Among 10 crystals of three elements, we looked for a crystal with an elastic constant C11 of 86.9 GPa, within 10.0 GPa. Each candidate was calculated separately with SevenNet-0+D3(BJ) in SevenNet 0.13.0. Before the search began, we collected the volume per atom of each candidate from earlier calculations, as shown in the table.

| candidate | structure | volume per atom (Å³) |
|---|---|---|
| MgSn5O6 | P4mm | 17.5 |
| Zn4TeSe3 | P3m1 | 24.1 |
| NaTaO2 | P6_3/mmc | 10.8 |
| MgZnF4 | P-42_1m | 11.5 |
| CaInAs | P3m1 | 26.4 |
| BaHfS3 | cubic perovskite | 24.5 |
| Sb2TeSe | P3m1 | 29.3 |
| YScN2 | P4/mmm | 13.0 |
| SiGe5N8 | F-43m | 9.8 |
| TiSnS4 | P3m1 | 20.5 |

Earlier results for crystals of three elements showed that those with a larger volume per atom mostly had a lower elastic constant C11, and this guided the choice of candidates.

First, MgZnF4 was calculated, giving an elastic constant C11 of 125.2 GPa. Because the last result was too high, YScN2, with a larger volume per atom of 13.0 Å³, was calculated next and gave 330.6 GPa. Against expectation from the rule of thumb, the value for YScN2 moved away from the target, so other factors besides volume per atom played a part. The search was continued. With the result too high, we chose Sb2TeSe, whose volume per atom of 29.3 Å³ was larger. Its calculation gave 70.2 GPa. A linear estimate based on the last two results gave a volume per atom of about 28.3 Å³. CaInAs, with 26.4 Å³, came nearest of the candidates left and gave 74.4 GPa. A linear estimate from the last two results placed the target near a volume per atom of 17.8 Å³. The closest remaining candidate was MgSn5O6 (17.5 Å³), which gave 83.0 GPa. With this result close enough to 86.9 GPa, the search among the crystals was complete.